Here's a search for the pressure at which Si3GeO8 (Immm) has a density of 4.64 g/cm³ (tolerance 0.01 g/cm³). All runs are MACE-MPA-0, done in MACE. For reference, the setup only allows runs at 0, 2, 4, 6 and 8 GPa.

Starting at 2 GPa, the result is 4.68 g/cm³.
As the value is too high and pressure raises the density, the search shifts to 0 GPa. That run gave 4.64 g/cm³.
This one is inside the tolerance, which ends the search.